**A target maximum zone-centre phonon frequency without LO shift among crystals that contain iodine**

The aim is to find, among 10 crystals that contain iodine, one with a maximum zone-centre phonon frequency without LO shift of 116.7 cm⁻¹, within 10.0 cm⁻¹. Candidates are calculated one by one with PBE+D3 in SIESTA. The table lists the volume per atom of each candidate, taken from earlier calculations.

```
candidate  structure  volume per atom (Å³)
Ag2IBr        P4/nmm                26.295
Cs2InCuI6      Fm-3m                40.445
NaI        rock salt                32.859
Cs2AgSbI6     P4/mmm                44.720
Sb2IBrO2        P4mm                22.119
In2IBrO2        P4mm                21.468
MgHgI4         P-4m2                41.468
Bi2IBrO2        P4mm                23.342
Na6CdI8        Fm-3m                34.230
As2IBrO2        P4mm                19.585
```

The choice is guided by earlier results for crystals that contain iodine: where the volume per atom is larger, the maximum zone-centre phonon frequency without LO shift is mostly lower.

The first candidate is Ag2IBr, with a maximum zone-centre phonon frequency without LO shift of 136.4 cm⁻¹. The last result is too high. A larger volume per atom points to NaI (32.859 Å³), which gives 124.7 cm⁻¹. The result lies within the tolerance, so this is the crystal being sought.